# Finding the pressure that gives Si2Sn3Pb3 (Pmm2) a chosen volume per atom

The aim here is to find the pressure at which the volume per atom of Si2Sn3Pb3 (Pmm2) reaches 32.80 Å³, to within 0.07 Å³. This was done with calculations using PBEsol in Quantum ESPRESSO 7.5. It should be said that runs could only be carried out at 0, 0.5, 1 and 2 GPa, and no intermediate settings were considered.

Starting at 0.5 GPa gives a value of 32.43 Å³.

It is known that pressure lowers the volume per atom. As the result up to this point was too low, this pointed towards 0 GPa, which gave 32.80 Å³.

As this falls within the tolerance, no further runs were needed.